A target substitution energy among cadmium-doped crystals

The question is which of 11 cadmium-doped crystals reaches a substitution energy of 5.36 eV, to within 0.20 eV. Each candidate is calculated in turn using PBE in GPAW.

Values of distance to the site's neighbours from earlier calculations are collected for all candidates in the following table.

\begin{tabular}{lrrr}
\hline
candidate & crystal structure & defect & mean distance to neighbours (Å) \\
\hline
ZnGeAs2 & I-42d & Cd-doped, cell of 32 atoms & 2.61 \\
GaIn2SbAs2 & P3m1 & Cd-doped, cell of 24 atoms & 2.75 \\
AlCu3 & Cu3Au type & Cd-doped, cell of 32 atoms & 2.71 \\
GaF3 & R-3c & Cd-doped, cell of 32 atoms & 2.14 \\
BPO4 & I-4 & Cd-doped, cell of 30 atoms & 2.12 \\
Au2P3 & C2/m & Cd-doped, cell of 30 atoms & 2.51 \\
Li2S & antifluorite & Cd-doped, cell of 48 atoms & 2.73 \\
Al2In3As3P2 & R3m & Cd-doped, cell of 30 atoms & 2.57 \\
GaNi & CsCl type & Cd-doped, cell of 32 atoms & 2.65 \\
NaF & rock salt & Cd-doped, cell of 32 atoms & 2.49 \\
Ti2GaAs3 & P-6m2 & Cd-doped, cell of 24 atoms & 2.91 \\
\hline
\end{tabular}

The next candidate was chosen using a trend from earlier results for cadmium-doped crystals: a larger distance to the site's neighbours mostly goes with a lower substitution energy.

Starting with Cd-doped GaIn2SbAs2, the calculated substitution energy is 0.75 eV.

The result is below the target, so we choose a crystal with a smaller distance to the site's neighbours, namely Cd-doped GaF3 (2.14 Å). It gives 4.72 eV.

Because this is too low, we move to a smaller distance to the site's neighbours and calculate Cd-doped BPO4, whose distance to the site's neighbours is 2.12 Å. This gives 5.40 eV.

This is within the tolerance, and the search ended after three runs with this crystal.